Target minimum direct gap of Zn2GaPN4 (I-4): search over biaxial strain in the (001) plane

Runs with PBEsol in VASP determine at which biaxial strain in the (001) plane the minimum direct gap of Zn2GaPN4 (I-4) comes to 2.85 eV, within 0.01 eV. Calculations can be run at 0, +1, +2 and +3 % only.

A first run at +1 % yields 2.90 eV. The result lies above the target, and a single run gives no direction. The run at +3 % gives 2.79 eV. The last two runs, joined by a straight line, put the target at about +1.9 %. The run at +2 %, nearest available, gives 2.85 eV. With 2.85 eV, the run at +2 % meets the target after three runs.

Each run described above appears in the following table, in chronological order.

```
strain (%)  minimum direct gap (eV)
1                              2.90
3                              2.79
2                              2.85
```